Which of 12 crystals that contain oxygen has a band gap of 2.45 eV, within 0.10 eV, was determined by calculating the band gap of the candidates one by one with MS0 in VASP 6.6.1.

Values of the mean nearest-neighbour distance are available from earlier calculations for all candidates and are collected in the following table.

| candidate | mean nearest-neighbour distance (Å) |
|---|---|
| TiSiO4 (I-4m2) | 1.7979 |
| RbNbO3 (P4mm) | 2.0865 |
| TiSnO4 (I-4m2) | 1.9923 |
| HfTiN2O (I4mm) | 1.9275 |
| Ba3MgO (Pm-3m) | 3.0297 |
| MgTiO3 (R-3) | 1.9215 |
| BaTaNO2 (P4mm) | 2.1160 |
| KTaO3 (cubic perovskite) | 2.1637 |
| Ca3MgO (Pm-3m) | 2.7021 |
| Ti2N2O (Cmc2_1) | 1.8517 |
| RbScO2 (P6_3/mmc) | 2.2603 |
| Mg3Cd2O5 (R-3m) | 2.1715 |

Among crystals that contain oxygen, a larger mean nearest-neighbour distance has been found in earlier results to go mostly with a smaller band gap, and the selection was guided accordingly.

The calculation for RbNbO3, chosen as the first candidate, yielded 2.02 eV. This result is too low, so a crystal with a smaller mean nearest-neighbour distance was chosen next: HfTiN2O, whose mean nearest-neighbour distance is 1.9275 Å. It gave 1.48 eV. With HfTiN2O, the result departed from the target despite the rule of thumb, so the mean nearest-neighbour distance is evidently not decisive on its own. The search was then continued. A crystal with a smaller mean nearest-neighbour distance was required, since the result was too low. For Ti2N2O, with 1.8517 Å, the calculation yielded 2.47 eV. This crystal is therefore the one that was sought, and the search was ended.